### Tuning the band gap of AlB4PN4 (Cm) by pressure

This section determines the pressure at which the band gap of AlB4PN4 (Cm) reaches 1.03 eV, within 0.02 eV. The answer is obtained from HSE06@PBE calculations in GPAW. Before these calculations, all structures were relaxed with rev-vdW-DF2. The available runs are restricted to the settings 0, 2.5, 5 and 7.5 GPa.

The first run, at 0 GPa, gives 1.36 eV. Because the initial run was made at the extreme setting and its value was too high, the search could continue in one direction only. At 2.5 GPa the value is 1.34 eV.

The direction of the last step was correct, but the target was not reached. Continuing to 5 GPa gives 1.07 eV. The last step moved in the right direction but not far enough. The next run, at 7.5 GPa, goes further and gives 0.96 eV. No available setting reproduces the target of 1.03 eV within the tolerance. It lies between the results for the neighbouring settings 5 GPa and 7.5 GPa, of which 5 GPa is closer, with 1.07 eV. Linear interpolation between the two gives about 5.9 GPa.